The task is to determine at which biaxial strain in the (110) plane the density of MnFeNi6 (P4/mmm) comes to 8.268 g/cm³ within 0.030 g/cm³. Each run is a PBE calculation in Quantum ESPRESSO. We are restricted to the settings -2.4, -1.2, 0, +1.2 and +2.4 %, and no other runs can be performed.

A first calculation at −1.2 % yields 8.680 g/cm³.

So far the value is too high. Since stretching a crystal usually lowers its density, the next setting should lie on the side that corrects this, and we therefore try 0 %, which gives 8.542 g/cm³.

Drawing a straight line through the last two results, we expect the target near +2.4 %. We therefore run at +2.4 %, the closest setting available, and obtain 8.254 g/cm³.

This falls within the tolerance, and with it the search ends after three runs in all.

For reference, every run from this exercise is collected in the following table in the order it was carried out.

```
strain (%),density (g/cm³)
-1.2,8.680
0,8.542
2.4,8.254
```